The question addressed here is what strain along [0001] under uniaxial stress gives LaYAl2O6 (R32) a mean nearest-neighbour distance of 1.9913 Å, allowing a deviation of 0.0005 Å. It is answered by calculations with r2SCAN in VASP. The available settings are limited to -2, -1, 0, +1 and +2 %.

At 0 %, the initial calculation yields 1.9879 Å. The result up to this point is too low. Given that stretching a crystal usually moves its atoms apart, the setting +2 % is taken next, and it gives 1.9929 Å. The last two runs, joined by a straight line, point to approximately +1.4 %. At +1 %, the closest available setting, the value is 1.9903 Å. Between the adjacent settings +1 % and +2 %, the results bracket the target of 1.9913 Å, yet both lie outside the tolerance. The best available choice is therefore +1 %, which gives 1.9903 Å. By linear interpolation, the target corresponds to about +1.4 %.